The aim of this numerical experiment is to find, among 12 crystals of space group Cm, one whose effective hole mass is 0.23 mₑ within 0.02 mₑ. The effective hole mass is calculated with LAK in VASP, one candidate at a time. All calculations start from crystal structures that had been relaxed beforehand with PBEsol. Earlier calculations provide the minimum direct gap for every candidate, and these values are collected in the table below.

| candidate | minimum direct gap (eV) |
|---|---|
| In3AsP2 | 1.2 |
| Cs2Ge2I3Br3 | 0.5 |
| Si9Ge | 1.5 |
| Si5Ge5PbC | 0.3 |
| Y2Sc2GaN5 | 1.8 |
| Al4BiSb3 | 1.2 |
| Zn3CdO4 | 1.0 |
| Tl2Ge2I3Br3 | 0.5 |
| Ti2SnPb3O9 | 3.2 |
| Mg3CdTe4 | 2.6 |
| AlGaO3 | 4.4 |
| HfTi2Pb3O9 | 3.1 |

In earlier results for crystals of space group Cm, those with a larger minimum direct gap have mostly shown a larger effective hole mass too, and the selection of candidates relies on this.

As the first candidate we take Al4BiSb3. Its effective hole mass comes out at 0.20 mₑ. Since the result lies below the target, we turn to a crystal with a larger minimum direct gap, namely Si9Ge at 1.5 eV. It gives 0.23 mₑ. The crystal therefore matches the target within the tolerance and is the one the search was looking for.